Which of 9 crystals that contain zinc has a longitudinal speed of sound of 5.0 km/s, to within 0.1 km/s? To answer this, the longitudinal speed of sound is calculated for one candidate at a time, with PBEsol in VASP 6.6.1. The following table shows the volume per atom of the candidates, as found in earlier calculations.

| candidate | volume per atom (Å³) |
|---|---|
| ZnF2 (rutile) | 11.7 |
| ZnCd4Se2S3 (Imm2) | 24.8 |
| MgZn2Se3 (P3m1) | 23.6 |
| Sr2ZnN2 (I4/mmm) | 18.6 |
| ZnCO3 (R-3c) | 9.3 |
| MgZnO2 (Pmc2_1) | 11.9 |
| ZnWPb2O6 (Fm-3m) | 12.7 |
| Mg2Zn2CdTe5 (Imm2) | 31.3 |
| Zn2Hg2SeS3 (P3m1) | 23.1 |

Earlier results for crystals that contain zinc show that those with a larger volume per atom mostly have a lower longitudinal speed of sound. This guides the choice of the next candidate.

We start with MgZnO2. Its longitudinal speed of sound is 6.7 km/s.

The result is above the target. We therefore move to a larger volume per atom and take Zn2Hg2SeS3 (23.1 Å³), which gives 3.8 km/s.

The last two results, taken on a straight line, point to a volume per atom of about 18.5 Å³. We therefore take Sr2ZnN2, whose volume per atom of 18.6 Å³ is nearest, and obtain 5.1 km/s.

Sr2ZnN2 meets the target with 5.1 km/s, after three runs.